We looked for a crystal with an electron affinity of 2.069 eV, within 0.070 eV, among 8 films with (110) faces. Each candidate was calculated in turn with PBE+D4 in CP2K 2026.2. The calculations started from structures that had already been relaxed with PBEsol.

Previous calculations supplied the band gap of all candidates, which are set out in the following table.

| candidate | crystal structure | film | band gap (eV) |
|---|---|---|---|
| ZnCdTe2(110) | I-42d | 8.9 Å | 1.7 |
| GaP(110) | zinc blende | 5.8 Å | 0.4 |
| InP(110) | zinc blende | 14.5 Å | 1.1 |
| NaCl(110) | rock salt | 4.0 Å | 4.5 |
| InAs(110) | zinc blende | 10.8 Å | 0.7 |
| AlCuTe2(110) | I-42d | 6.4 Å | 0.2 |
| GaB2As3(110) | Cmc2_1 | 10.7 Å | 0.9 |
| AlSb(110) | zinc blende | 17.4 Å | 0.7 |

Previous results had indicated that, among films with (110) faces, a larger band gap usually meant a smaller electron affinity, and candidates were chosen with this in view.

Starting with InP(110), the calculation gave 4.208 eV. As the value was above the target, NaCl(110) was calculated next, having a larger band gap, 4.5 eV. It gave 2.087 eV. With this, the crystal in question had been found, and the search concluded.